We search 11 crystals that contain gallium for an effective hole mass of 1.69 mₑ, within 0.06 mₑ. The calculations use mBJ in VASP 6.6.1. One candidate is done at a time. Before these calculations, the structures were relaxed with PBE.

Below is the minimum direct gap for each candidate, taken from earlier calculations.

\begin{tabular}{lrr}
\hline
candidate & structure & minimum direct gap (eV) \\
\hline
AlGaO3 & Cm & 5.144 \\
AlGa2As2P & Imm2 & 2.036 \\
GaP & zinc blende & 2.722 \\
Ga4SbAsP2 & Cm & 0.897 \\
LiGaO2 & Pna2\_1 & 5.277 \\
GaInP2 & R3m & 1.502 \\
YAlGa2N4 & Pm & 3.003 \\
GaInBN3 & P3m1 & 1.559 \\
Sc2AlGaN4 & Pmm2 & 2.848 \\
GaInN2 & R3m & 1.044 \\
NbGaPb2O6 & P4/mmm & 1.799 \\
\hline
\end{tabular}

For crystals that contain gallium, a larger minimum direct gap mostly goes with a larger effective hole mass. We use this to pick the next candidate. Start with GaInN2. Result: 0.41 mₑ. The result is below the target. So the next pick is GaP, with a larger minimum direct gap of 2.722 eV. It gives 0.28 mₑ. With GaP the result got worse, not better. So the minimum direct gap is not the whole story. The search continues. Since the result is too low, the next candidate has a larger minimum direct gap. This is AlGaO3, with 5.144 eV. Its result: 4.09 mₑ. Too high. Next comes a crystal with a smaller minimum direct gap, Sc2AlGaN4 (2.848 eV). Result: 0.57 mₑ. The last result is too low. So a crystal with a larger minimum direct gap is next: YAlGa2N4, with 3.003 eV. It gives 1.74 mₑ. This crystal matches the target 1.69 mₑ. The search stops after five runs.